Selection among crystals of three elements by effective electron mass

Among 9 crystals of three elements, which one has an effective electron mass of 0.350 mₑ, to within 0.030 mₑ? Candidates are calculated one after the other with PBEsol in Quantum ESPRESSO 7.5. The band gap of each candidate is known from earlier calculations and is listed below.

| candidate | structure | band gap (eV) |
|---|---|---|
| CuScO2 | P6_3/mmc | 2.296 |
| Zr3GeO8 | P-4m2 | 1.091 |
| Ca2Cl2O | Cmmm | 3.533 |
| TiSi3C4 | P-43m | 1.817 |
| La5YO9 | Cm | 3.774 |
| K4BrF3 | Pm-3m | 5.077 |
| CsSrCl3 | Cmcm | 5.313 |
| Zn4CdTe5 | R3m | 0.902 |
| Al2InP3 | P3m1 | 1.165 |

Among crystals of three elements, a larger band gap has mostly been found together with a larger effective electron mass in earlier results, and the search is directed accordingly.

Zn4CdTe5 is taken as the first candidate. The calculated effective electron mass is 0.077 mₑ. The value lies below the target. The search therefore moves to CuScO2, whose band gap of 2.296 eV is larger, and obtains 0.992 mₑ. A linear estimate from the two most recent results puts the target near a band gap of 1.318 eV. The nearest remaining candidate is Al2InP3 (1.165 eV), which yields 0.342 mₑ. The value agrees with the target of 0.350 mₑ within the tolerance, so this crystal is the one being looked for.